# Step by step: screening single layers for their electron affinity

Using LDA in GPAW, we calculate the electron affinity of one candidate at a time, looking among 8 single layers for one that gives 4.344 eV within 0.040 eV. The geometry of each crystal comes from an earlier relaxation with PBE+D3(BJ), a separate method.

Earlier calculations give the band gap for every candidate, as shown in the following table.

```json
[
  {"candidate": "TiPtSnSe6", "band gap (eV)": 0.40},
  {"candidate": "SbAsTe2Se", "band gap (eV)": 0.68},
  {"candidate": "SbAsTe2S", "band gap (eV)": 0.77},
  {"candidate": "MgCdCl4", "band gap (eV)": 4.09},
  {"candidate": "TiS3", "band gap (eV)": 0.19},
  {"candidate": "AlGaCl6", "band gap (eV)": 3.74},
  {"candidate": "BiSb3Te5Se", "band gap (eV)": 0.60},
  {"candidate": "HfSn2S6", "band gap (eV)": 0.80}
]
```

Earlier results tell us something helpful about single layers: those with a larger band gap mostly have a smaller electron affinity. We let this guide the search.

To begin, we take HfSn2S6, which gives 5.907 eV. To bring the value down toward the target, we try MgCdCl4, with a larger band gap of 4.09 eV. The result is 4.141 eV. A linear estimate from the last two results suggests a band gap of about 3.71 eV. Among the crystals still left, AlGaCl6 is nearest, at 3.74 eV. Its result is 4.345 eV. This lies within the tolerance, so the search ends with this crystal.